Which of 10 crystals of space group R3 had a band gap of 2.156 eV, within 0.100 eV? We calculated one candidate after another with PBEsol in GPAW 26.7.0. Structural relaxation had been done separately, with PBE.

The mean atomic mass was already known for each candidate and is listed below.

| candidate | mean atomic mass (u) |
|---|---|
| YGaIn2O6 | 48.4 |
| Ru4GeSn3 | 104.1 |
| MnSnSe3 | 82.1 |
| Ta2AgHO6 | 56.7 |
| Y2AlGaO6 | 37.1 |
| Mg5ZnSe6 | 55.1 |
| LuAl2BiO6 | 53.4 |
| Ti2AgSbO6 | 42.1 |
| ScRuBi2O6 | 66.0 |
| K2BiSbO6 | 50.5 |

We relied on a trend seen earlier for crystals of space group R3, where those with a higher mean atomic mass mostly had a smaller band gap.

The band gap of MnSnSe3, the first candidate, was 0.000 eV. Since the result was too low, we chose K2BiSbO6, with a lower mean atomic mass of 50.5 u. It gave 1.545 eV. Following a straight line through the last two points to a mean atomic mass of about 38.0 u, we chose Y2AlGaO6 (37.1 u). The result was 3.305 eV. From a straight line through the two latest results, the target lay near a mean atomic mass of 45.8 u. We took YGaIn2O6, at 48.4 u, and obtained 1.929 eV. A straight line through the last two results put the target at a mean atomic mass of about 46.5 u. Of those left, Ti2AgSbO6 came nearest, at 42.1 u, and gave 2.131 eV. That matched the target of 2.156 eV, so the search stopped after five runs.